**Which crystal fits? A target mean nearest-neighbour distance among crystals that contain bismuth**

Which of 15 crystals that contain bismuth has a mean nearest-neighbour distance of 1.94 Å, within 0.02 Å? We calculate the mean nearest-neighbour distance for one candidate at a time. Each run uses PBE+D3(BJ) in Quantum ESPRESSO. The following table gives the known mean atomic mass of every candidate.

| candidate | mean atomic mass (u) |
|---|---|
| BiSb5Te6 (P3m1) | 131.95 |
| BiTe (P-3m1) | 168.29 |
| BiBr3 (P-31m) | 112.17 |
| BiBrO (P4/nmm) | 101.63 |
| Bi6Te5Se (P3m1) | 164.24 |
| PbBi6Te10 (R-3m) | 161.00 |
| BiSe (P2_1/c) | 143.98 |
| BiSbI6 (R3) | 136.52 |
| BiSbI6 (P312) | 136.52 |
| Bi3SbTe6 (Cm) | 151.43 |
| AlBiO3 (R3m) | 56.79 |
| Bi2S2O (P4/nmm) | 99.62 |
| BiSbTe2Se (R3m) | 132.98 |
| Bi6TeSe5 (P3m1) | 148.03 |
| BiI3 (P-31m) | 147.42 |

We know something about crystals that contain bismuth from earlier results. Their mean atomic mass and mean nearest-neighbour distance mostly rise together. So a candidate with a higher mean atomic mass likely has a larger mean nearest-neighbour distance. First comes Bi3SbTe6. The calculated mean nearest-neighbour distance is 3.07 Å. The result is above the target. The next candidate should have a lower mean atomic mass. We take Bi2S2O, whose mean atomic mass is 99.62 u. It gives 2.51 Å. The last result is too high. We therefore try AlBiO3, whose mean atomic mass of 56.79 u is lower. This gives 1.95 Å. AlBiO3 gives 1.95 Å, which is within the tolerance. The search is complete after three runs.